Calculations with r2SCAN+rVV10 in the unnamed code, done for one candidate at a time, are used to find which of 9 crystals of space group I4/mmm has a band gap of 0.9 eV, within 0.1 eV.

For each candidate, earlier calculations provide the formation energy:

| candidate | formation energy (eV/atom) |
|---|---|
| In2CdF4 | −1.992 |
| InNi4Sn2Sb | 0.142 |
| NiPdSn | −0.256 |
| GaNi4Sn2Sb | 0.137 |
| Sn3TeS2 | −0.354 |
| CrIn2F4 | −2.124 |
| Li2Nb2ZnO7 | −2.367 |
| Ba3Lu2O6 | −3.341 |
| Sr4TaNbAl2O12 | −3.343 |

Among crystals of space group I4/mmm, a higher formation energy has mostly gone with a smaller band gap in earlier results, and the search uses this as a guide. The first candidate is Ba3Lu2O6, with a band gap of 2.7 eV. For Sn3TeS2, chosen for its higher formation energy of −0.354 eV/atom after a result that was too high, the calculation gives 0.0 eV. With the value below the target, In2CdF4 is tried next for its lower formation energy of −1.992 eV/atom. The result is 2.6 eV. After three runs, the search ends without a match. The results and the guiding rule place the formation energy of the wanted crystal between −1.992 eV/atom and −0.354 eV/atom, but no candidate not yet tried lies in that interval. Closest result: Sn3TeS2, with 0.0 eV.